The goal is a lattice parameter c of 13.42 Å for HgGeO3 (R32), give or take 0.02 Å. The question is what pressure gets there. We use PET-OMat-S calculations in UPET 0.3.1 to find out. Runs were possible at a fixed set of settings only. These were 0, 3, 6 and 12 GPa.

The search begins at 0 GPa, with a result of 13.65 Å. The current value is too high. Here the physics helps, since pressure usually shortens the lattice parameters. The next setting is therefore 6 GPa. It gives 13.41 Å. That meets the target of 13.42 Å, so the search is over. The runs suggest, by interpolation, that 13.42 Å itself is reached at about 5.75 GPa.